There are 14 crystals that contain oxygen to choose from, and the one wanted has an effective hole mass of 0.9 mₑ, to within 0.1 mₑ. Its effective hole mass is found by calculations with r2SCAN in the unnamed code, done for one candidate after another. For the relaxation of the crystal structures, PBE was used, a different method from the one behind these values. Earlier calculations give the band gap for every candidate, as shown in the following table.

| candidate | structure | band gap (eV) |
|---|---|---|
| Ti2SnPbO6 | P4/mmm | 1.53 |
| ZrTiN2O | Cc | 1.97 |
| ZrHfSiGeO8 | Cm | 4.26 |
| YScAl2O6 | P4/mmm | 2.15 |
| MgZn3O4 | Cm | 1.68 |
| ScAuO2 | R-3m | 2.20 |
| Lu2TaPO8 | Cm | 3.34 |
| Cd4SiGeO8 | I-4 | 1.87 |
| SrTi2SnO6 | R32 | 1.49 |
| Al3GaIn4O12 | R3 | 2.77 |
| MgZnSnO4 | Pmc2_1 | 2.19 |
| MgZn4CdO6 | P3m1 | 0.76 |
| Li7TaO6 | R3 | 4.90 |
| Ba2TaGaO6 | P4/mmm | 1.65 |

For crystals that contain oxygen, previous calculations suggest that a larger band gap usually goes together with a larger effective hole mass. The search made use of this trend. The search starts with ZrTiN2O, which gives 1.5 mₑ. The result lies above the target, so SrTi2SnO6 is tried next, as its band gap is smaller (1.49 eV). It gives 1.0 mₑ. SrTi2SnO6 reaches the target, with a value of 1.0 mₑ. In total, two runs were needed.